# Finding the biaxial strain in the (001) plane that gives ZrO2 (P2_1/c) the wanted band gap

At which biaxial strain in the (001) plane does the band gap of ZrO2 (P2_1/c) reach 3.58 eV, within 0.01 eV? I ran PBE calculations in VASP 6.6.1 to find out. The runs are limited to the following settings: 0, +0.75, +1.5 and +2.25 %.

Run 1 at 0 % comes out at 3.63 eV.

First run: an extreme setting, and the value is too high. There is nothing further out in that direction, so the search moves the other way. +0.75 % gives 3.58 eV.

This one is inside the tolerance, and the search ends with two runs.